The question: which of 9 crystals that contain palladium has an effective hole mass of 1.10 mₑ, within 0.02 mₑ? The effective hole mass is calculated with LDA in GPAW, for one candidate at a time.

Below is the band gap for each candidate. These values come from earlier calculations.

```json
[
  {"candidate": "TiPdGe (half-Heusler)", "band gap (eV)": 0.7},
  {"candidate": "Li2PdH4 (I4/mmm)", "band gap (eV)": 1.0},
  {"candidate": "HfPdGe (half-Heusler)", "band gap (eV)": 0.6},
  {"candidate": "ScPdSb (half-Heusler)", "band gap (eV)": 0.3},
  {"candidate": "ZrPdSn (half-Heusler)", "band gap (eV)": 0.5},
  {"candidate": "TiPdSn (half-Heusler)", "band gap (eV)": 0.5},
  {"candidate": "HfPdSn (half-Heusler)", "band gap (eV)": 0.4},
  {"candidate": "HfPdPb (half-Heusler)", "band gap (eV)": 0.3},
  {"candidate": "HfPdSi (half-Heusler)", "band gap (eV)": 0.8}
]
```

Among crystals that contain palladium, a larger band gap mostly goes with a larger effective hole mass. We use this to choose the next candidate.

1. We begin with HfPdGe. It gives 0.46 mₑ.
2. Too low. The next candidate should have a larger band gap. We take Li2PdH4 (1.0 eV), which gives 1.11 mₑ.

The search ends here. This crystal is the one.